### Search over share of Fe replaced by Cu for a wanted net spin moment per atom of MnFeCoNi (P4mm)

Calculations with PBE in VASP were used to find the share of Fe replaced by Cu at which MnFeCoNi (P4mm) has a net spin moment per atom of 1.9 μB, within 0.1 μB. No runs can be made at settings other than 0, 25, 50, 75 and 100 %.

First, a run at 100 % was made, giving 0.9 μB. Since the first run already used an extreme setting and its value came out too low, the search could only continue in one direction. The next run was made at 50 %, which gave 1.6 μB. A linear estimate from the last two runs puts the target at about 29 %, so the nearest setting available, 25 %, was used next. It gave 2.0 μB. This lies within the tolerance, and the search was stopped after three runs.